Target: a maximum zone-centre phonon frequency without LO shift of 165 cm⁻¹, with a tolerance of 30 cm⁻¹, from a pool of 17 crystals that contain zirconium. We calculate candidates one by one with SevenNet-0 in SevenNet.

The table shows the volume per atom of every candidate, taken from earlier calculations.

```
candidate	volume per atom (Å³)
ZrRuPb2O6 (I4/m)	13.55
ZrHf4W3C8 (Cm)	11.78
ZrWN (P3m1)	14.07
Zr3Au4 (R-3)	20.04
ZrTiNbO6 (P3m1)	10.48
ZrHfGe2O8 (C222)	12.84
ZrTiGe2O6 (P4mm)	13.51
Sc2ZrPbO6 (R32)	13.16
ScZrC2 (R-3m)	13.20
ZrWSi2 (Pmc2_1)	16.08
Sr2ZrHfO6 (I4/m)	14.15
SrCaZrRuO6 (Pmmm)	13.51
ZrTaW2 (P2/m)	18.14
Zr2TaC (P6_3/mmc)	17.06
Zr3Ni2RuSi3 (P3m1)	17.35
LaZrFe4Si4 (C2/m)	14.87
ZrSiC2 (P3m1)	13.32
```

Among crystals that contain zirconium, a larger volume per atom has mostly gone with a lower maximum zone-centre phonon frequency without LO shift in earlier results. That guides which candidate we try.

Starting with ZrHfGe2O8, we get 838 cm⁻¹. That is too high, so the next pick has a larger volume per atom: Zr3Au4, at 20.04 Å³. It gives 156 cm⁻¹. So this crystal is the one we were looking for.